Here the task is to find, among 10 crystals that contain lead, a crystal with a maximum atomic spin moment of 1.681 μB, within 0.100 μB. The maximum atomic spin moment is calculated in the unnamed plane-wave code with PBE, candidate by candidate. The table below lists the mean nearest-neighbour distance of each candidate, taken from calculations made earlier.

```
candidate            mean nearest-neighbour distance (Å)
RuSnPb2O6 (P4/mmm)                                2.1785
TiNbPb2O6 (P4/mmm)                                2.1561
FePb (P2_13)                                      2.7784
ZnCo4Pb (P-6m2)                                   2.4077
Mn2Rh2Pb3Sb (Pm)                                  2.7178
Tl2FePb2O6 (I4/mmm)                               2.2461
Sc2CuPbO6 (P-6m2)                                 2.0489
TiRuPb2O6 (I4/m)                                  2.1251
Mn2HgPb (P4/mmm)                                  2.9208
BaSrRuPbO6 (I-4)                                  2.1461
```

Earlier results for crystals that contain lead show that those with a larger mean nearest-neighbour distance mostly have a larger maximum atomic spin moment. This relation guides the choice among the candidates.

1. The search starts with RuSnPb2O6, which gives 0.833 μB.
2. Since the value is too low, ZnCo4Pb is chosen next for its larger mean nearest-neighbour distance of 2.4077 Å. It yields 1.665 μB.

With this result the search is complete after two runs, and this crystal is the one sought.